For Cr2WMoN4 (Pmm2), the biaxial strain in the (001) plane that gives a strain normal to the plane of -0.747 % within 0.080 % is determined with PBEsol, using VASP. The available settings are limited to -1.5, -0.75, +0.75 and +1.5 %.

A first run is made at +0.75 % and gives -0.367 %.

Because a crystal that is stretched in a plane usually gets thinner across it, and the value so far is too high, the search was moved to +1.5 %. A value of -0.719 % was found. The tolerance is met, and the search is concluded after two runs.